We want the biaxial strain in the (100) plane at which Ni4SiGe3 (Pm) has a density of states near the Fermi level of 0.286 states/eV per atom. A deviation of up to 0.004 states/eV per atom is acceptable. The calculations use PBEsol in GPAW. Runs are available only at 0, +1, +2 and +3 %.

The starting point is +3 %. There the value is 0.348 states/eV per atom. The first run used an extreme setting. Its value is too high. Only settings on one side remain. The next run uses +2 %. It gives 0.312 states/eV per atom. By a linear estimate, the target lies at about +1.3 %. The nearest setting available is +1 %, which yields 0.285 states/eV per atom. The result is close enough to 0.286 states/eV per atom. The search is complete after three runs.